### Adjustment of biaxial strain in the (001) plane for a prescribed density of AlGa2As2P (Imm2)

The biaxial strain in the (001) plane at which the density of AlGa2As2P (Imm2) comes to 4.18 g/cm³, within 0.01 g/cm³, is sought. Calculations were performed with GFN1-xTB in tblite. No settings other than -1, -0.5, 0, +0.5 and +1 % were considered in the calculations.

A first run is made at -0.5 %. It gives 4.25 g/cm³. The next run used +0.5 %, which gave 4.21 g/cm³. This setting was chosen on the side indicated by physics, since stretching a crystal usually lowers its density and the preceding value was too high. A linear estimate through the last two results gives about +1.25 %. The closest available setting, +1 %, is used next and yields 4.18 g/cm³. This value lies within the tolerance, so the search was concluded after three runs.